At which strain along [100] under uniaxial stress does the density of RuTe2 (Pnnm) reach 8.47 g/cm³, within 0.01 g/cm³? Calculations with PBE+rVV10L in VASP answer this question. Runs are restricted to 0, +1.2, +2.4 and +3.6 %, and no intermediate settings can be computed.

The search begins at 0 %, which gives 8.52 g/cm³. Because stretching a crystal usually lowers its density, a value that is too high calls for a move toward +1.2 %. The run there gives 8.48 g/cm³. This lies within the tolerance, and the search ends here.